### Dependence of the minimum optical phonon frequency of ScInN2 (R-3m) on pressure

Aim: to find the pressure at which the minimum optical phonon frequency of ScInN2 (R-3m) reaches 133.0 cm⁻¹, within 0.7 cm⁻¹. Method: PBE calculations in CP2K. The protocol allows calculations at 0, 2, 4 and 6 GPa and at no intermediate or further settings.

Starting at 0 GPa, the calculation yields 123.2 cm⁻¹.

Since the result at the extreme setting was already too low, the search continues on the one remaining side with 4 GPa, which gives 132.6 cm⁻¹. That lies within the tolerance, and no further runs are needed.